### Finding the shear strain ε_xz that brings AlN (wurtzite) to a chosen energy above the undeformed crystal

This search asks which shear strain ε_xz gives AlN (wurtzite) an energy above the undeformed crystal of 5.8 meV/atom, to within 0.3 meV/atom. Each step is a PBE calculation in the unnamed code. Each candidate setting must come from this list: +0.33, +0.67, +1, +1.33, +1.67 and +2 %.

We start at +1 % and obtain 1.5 meV/atom. The current value is too low. It is known that the energy rises as the crystal is deformed further, so the search shifts to +1.33 % and finds 2.6 meV/atom. Still short of the target, we push on to +2 %, which returns 5.9 meV/atom. The value falls inside the tolerance around the target, which ends the search after three runs.